For Ti4Si7Ge (C2), the question is which strain along [001] under uniaxial stress gives a volume per atom of 14.15 Å³, to within 0.03 Å³. It is answered with PBEsol calculations in Quantum ESPRESSO. No settings other than -3, -1.5, 0, +1.5 and +3 % are available for calculation.

First run: 13.99 Å³ at 0 %. With the result too low and given that stretching a crystal usually gives it more volume, the search moves to +3 %: 14.30 Å³.

The straight line through the two most recent runs meets the target at about +1.5 %. At +1.5 %, the nearest setting, the result is 14.15 Å³. That is close enough to 14.15 Å³, and the search finishes here.

For reference, the runs are tabulated here in the sequence in which they were made.

| strain (%) | volume per atom (Å³) |
|---|---|
| 0 | 13.99 |
| 3 | 14.30 |
| 1.5 | 14.15 |